Search among films with (11-20) faces for a target ionisation energy

Among 10 films with (11-20) faces, a crystal is sought whose ionisation energy is 5.691 eV, within 0.070 eV. Each candidate is calculated in turn with HSE06, using VASP. The structures used were those relaxed previously with PBE, a separate method.

Values of band gap from prior calculations are available for all candidates:

```
candidate        crystal structure             film  band gap (eV)
In2TeC(11-20)                  R3m            8.0 Å          1.143
AlB3N4(11-20)                 P3m1            4.1 Å          2.953
AlInP2(11-20)                  R3m            6.1 Å          1.284
SnPbTe2(11-20)                R-3m            9.2 Å          1.183
BaCd2TeC(11-20)               P3m1            8.8 Å          1.200
Mg2AsI(11-20)                  R3m            4.4 Å          2.567
Mg3Bi2(11-20)                P-3m1            9.4 Å          0.465
Pb3TeSeS(11-20)               P3m1            8.9 Å          1.752
AlGaSbP(11-20)                P3m1            6.2 Å          1.123
SnC(11-20)                wurtzite  3.6 Å, H-capped          4.612
```

Previous calculations on films with (11-20) faces show a tendency for the ionisation energy to be higher when the band gap is larger, and this informs the selection.

1. Starting with SnPbTe2(11-20), the result is 4.940 eV.
2. As the value is below the target, AlB3N4(11-20) is tried next, having a larger band gap (2.953 eV). It yields 6.055 eV.
3. By a linear estimate from the last two results, the target corresponds to a band gap of about 2.375 eV. The nearest remaining candidate is Mg2AsI(11-20), at 2.567 eV. It gives 5.688 eV.

This crystal is the one sought, and the search ends here.